Goal: a band gap of 1.72 eV for Zn2Cd3Te5 (Imm2), within 0.09 eV, by varying the share of Cd replaced by Hg. All runs use mBJ in VASP. Geometries were relaxed with r2SCAN in a preceding step. Calculations can be run at 0, 33.3, 66.7 and 100 % and at no other settings.

At 66.7 %, the first calculation gives 1.09 eV. To find the direction from a result that is too low, a second run is made at 33.3 %, giving 1.42 eV. The last two runs give a linear estimate of about 3 %, so the next run is at 0 %, the nearest available setting. It gives 1.89 eV. Between 0 % and 33.3 %, two neighbouring settings, the result passes 1.72 eV without either run falling within the tolerance. The best available setting is 0 %, with 1.89 eV, and a linear estimate puts the target at about 12 %.